Finding a crystal with a set effective hole mass among crystals of space group Pmmm that contain bromine

Which of these 13 crystals of space group Pmmm that contain bromine has an effective hole mass of 0.96 mₑ, within 0.03 mₑ? To answer that, the candidates were calculated one at a time with PBEsol in VASP 6.6.1. Here is the band gap of each candidate, taken from earlier calculations:

| candidate | band gap (eV) |
|---|---|
| Cs2IBr | 3.66 |
| CsSnBr2Cl | 1.66 |
| Cs2SnPbI4Br2 | 0.49 |
| NaZnHBr2 | 1.51 |
| Tl2SnPbIBr5 | 0.46 |
| Cs2GeSnI4Br2 | 0.92 |
| Cs2Pb2I2BrCl3 | 1.31 |
| Rb2SnPbIBr5 | 0.60 |
| Rb2CaSnIBr5 | 0.98 |
| Cs2SnPbIBr5 | 0.65 |
| K2SnPbIBr5 | 0.57 |
| Rb2SrSnIBr5 | 1.12 |
| Ca6As2Br3Cl3 | 1.52 |

For crystals of space group Pmmm that contain bromine, earlier results suggest a trend: the band gap and the effective hole mass tend to rise together, so those with a larger band gap mostly have a larger effective hole mass. This guides which one to pick.

The search begins with CsSnBr2Cl. Its effective hole mass is 0.35 mₑ.

Since the value falls short, the next candidate is Cs2IBr, whose band gap of 3.66 eV is larger. The result is 0.96 mₑ.

This is close enough to the target of 0.96 mₑ, so the search ends here, after two runs.